Crystals of four elements: selection by mean nearest-neighbour distance

The aim is to find, among 12 crystals of four elements, one with a mean nearest-neighbour distance of 2.4775 Å to within 0.0200 Å. Candidates are calculated one after another using OFR2 in VASP.

Listed below is the mean atomic mass of each candidate, known before the search.

```
candidate	structure	mean atomic mass (u)
GaCdAsSe	R3m	84.0
Ba2ScTaO6	Fm-3m	59.7
AlGaSbAs	R3m	73.3
Mg2Zn2CdTe5	I-4m2	93.0
LaLuAl2O6	P4/mmm	46.4
ZrTiCN	R3m	41.3
CoNiPtSi6	P3m1	53.5
Ba2NbAlO6	Fm-3m	49.1
AlCdPS	R3m	50.6
AlGaAu2S4	I-4	77.4
ScCdPS	R3m	55.1
Y2TaNbO8	P2	48.3
```

Previous results show a trend within crystals of four elements: a higher mean atomic mass mostly goes with a larger mean nearest-neighbour distance. The search uses this to choose.

The first candidate is AlCdPS, with a calculated mean nearest-neighbour distance of 2.3632 Å. Because the last result is too low, Ba2ScTaO6 is chosen next for its higher mean atomic mass, 59.7 u. It yields 2.1892 Å. The result for Ba2ScTaO6 moved away from the target, against the rule of thumb, so the mean atomic mass is not all that determines the outcome. The search continues. Since the result falls short of the target, the next candidate is GaCdAsSe, with a higher mean atomic mass of 84.0 u. Its result is 2.4874 Å. That crystal meets the target of 2.4775 Å, and the search stops here.